**Choice of the strain along [001] under uniaxial stress for a wanted Fermi velocity in TaC (rock salt)**

For TaC (rock salt), a Fermi velocity of 9.47 ×10⁵ m/s is wanted, within 0.01 ×10⁵ m/s. The strain along [001] under uniaxial stress that gives it is found from PBEsol calculations in the unnamed code. Available settings: 0, +1.2, +2.4 and +3.6 %. No other settings can be run.

The starting point is 0 %. There, 9.64 ×10⁵ m/s is found.

Too high a value was returned by the first run. That run had been made at an extreme setting. For this reason the remaining candidates all lie on one side, and +2.4 % is taken next. The result is 9.48 ×10⁵ m/s. The tolerance is met, so no further runs are needed.